The question is which of 11 crystals that contain nitrogen has an elastic constant C11 of 436.2 GPa, within 10.0 GPa. The elastic constant C11 is calculated with PET-MAD-S 1.6 in UPET, one candidate at a time.

Here is the formation energy for each candidate, taken from earlier calculations:

```
candidate          formation energy (eV/atom)
InBPN (R3m)                            -0.279
Ti2MoN3 (P-3m1)                        -1.411
Hf4CN2 (I4/mmm)                        -1.492
Sc2AlGa3N6 (P3m1)                      -1.065
YSc2In3N6 (P3m1)                       -1.035
AlGa2As2N (P3m1)                       -0.358
HfTaNb2N4 (P-6m2)                      -1.476
Ta2Nb5VN8 (P3m1)                       -0.949
GaAlN2 (P3m1)                          -1.158
Sc2TiAgN4 (P-6m2)                      -1.225
HfMoCN (R3m)                           -0.898
```

The choice is guided by a trend seen in earlier results for crystals that contain nitrogen: a higher formation energy mostly goes with a lower elastic constant C11. The first candidate is HfTaNb2N4, and its elastic constant C11 comes out as 498.3 GPa. That is too high, so a crystal with a higher formation energy comes next: Sc2TiAgN4, whose formation energy is -1.225 eV/atom. It gives 215.0 GPa. Drawing a straight line through the last two points, the target sits near a formation energy of -1.421 eV/atom. The closest remaining candidate is Ti2MoN3 at -1.411 eV/atom, which gives 438.3 GPa. It falls within the tolerance, so the crystal has been found.